The target is a transverse strain of 0.135 % for Al2GaAs2P (P3m1), within 0.030 %, and the setting to find is the strain along [0001] under uniaxial stress. The runs used r2SCAN in VASP. Settings other than -1.5, -0.75, +0.75 and +1.5 % cannot be run.

Starting at +1.5 % gives −0.278 %. The value so far is too low. Since a crystal that is stretched in one direction usually shrinks across it, the next run was +0.75 %, which gave −0.143 %. A straight line through the last two runs reaches the target at about −0.79 %. The nearest available setting is −0.75 %, which gives 0.147 %. This meets the target of 0.135 % within the tolerance, and the search stops after three runs.